Choice of biaxial strain in the (0001) plane for a target mean nearest-neighbour distance in Ga4TeSeS2 (P3m1)

Problem: at which biaxial strain in the (0001) plane does the mean nearest-neighbour distance of Ga4TeSeS2 (P3m1) reach 2.488 Å, within 0.001 Å? Calculations with rVV10 in the unnamed code answer this. The set of settings for which results can be obtained is limited to 0, +0.5, +1 and +1.5 %.

At 0 %, the first run yields 2.479 Å. With the value too low, the next setting is chosen on the side indicated by physics: stretching a crystal usually moves its atoms apart. This gives +1 %, with the result 2.488 Å. The deviation from the target 2.488 Å is within the tolerance. The search ends here.